## Selection by band gap within crystals of space group C2/c

Among 10 crystals of space group C2/c, a crystal is sought whose band gap lies within 0.200 eV of 3.310 eV. The band gap is obtained candidate by candidate from LDA calculations in SIESTA. Earlier calculations give the following values of the mean nearest-neighbour distance for the candidates.

\begin{tabular}{lr}
\hline
candidate & mean nearest-neighbour distance (Å) \\
\hline
AuSb4 & 2.8081 \\
TiTaNbN3 & 2.1154 \\
PdP2 & 2.2457 \\
V2O5 & 1.7027 \\
LiMgBO3 & 1.6001 \\
Pb2SeS & 2.9685 \\
SnF4 & 2.0504 \\
Nb2O5 & 1.8703 \\
YTaO4 & 1.9514 \\
LiAgPtH2 & 1.8284 \\
\hline
\end{tabular}

For crystals of space group C2/c, a larger mean nearest-neighbour distance has mostly been accompanied by a smaller band gap in earlier results. This relation is used to direct the search.

The first candidate is LiAgPtH2, whose band gap comes out as 0.000 eV. Because the result is too low, a candidate with a smaller mean nearest-neighbour distance followed, namely LiMgBO3 with 1.6001 Å. The calculated value is 4.904 eV. A linear estimate from the last two results suggests a mean nearest-neighbour distance of roughly 1.6743 Å. The closest remaining candidate is V2O5, with 1.7027 Å, whose calculation yielded 1.230 eV. The search is complete, and it has not produced a match. Taking the results to date and the guiding rule into account, the mean nearest-neighbour distance of the wanted crystal should be between 1.6001 Å and 1.7027 Å. The untried candidates do not include any with a value in that interval. The closest result obtained was 4.904 eV, for LiMgBO3.